Finding the biaxial strain in the (001) plane that gives Si3Ge (P2/m) a target mean nearest-neighbour distance

At which biaxial strain in the (001) plane does the mean nearest-neighbour distance of Si3Ge (P2/m) reach 2.359 Å, within 0.001 Å? We answer this with PBEsol calculations in VASP 6.6.1. We can only run the calculation at the following settings: 0, +0.8, +1.6 and +2.4 %.

The starting run at 0 % comes out at 2.357 Å. The current value is too low, and since stretching a crystal usually moves its atoms apart, we choose +1.6 % for the next run. It yields 2.367 Å. We now know the target falls between the results at 0 % and +1.6 %. At +0.8 %, a setting between them, we get 2.362 Å. Neither 0 % nor +0.8 % comes within the tolerance, although the target of 2.359 Å lies between their results. The closest is 0 %, with 2.357 Å. A straight line between the two results reaches 2.359 Å at about +0.32 %.